**Lattice parameter b of AlGa2InP4 (Amm2) as a function of share of Ga replaced by B**

At which share of Ga replaced by B does the lattice parameter b of AlGa2InP4 (Amm2) reach 7.29 Å, within 0.04 Å? This is determined by calculations with r2SCAN in VASP. No settings other than 0, 25, 50, 75 and 100 % were considered in the calculations.

First, a run at 0 % is performed, giving 7.87 Å.

A value that was too high was obtained in the first run, which used one of the two extreme settings. The remaining candidates all lay on one side, and 25 % was taken next. The result was 7.70 Å.

A linear estimate through the last two results gives about 85 %. The closest available setting, 75 %, is used next and yields 7.30 Å.

This value lies within the tolerance, so the search was concluded after three runs.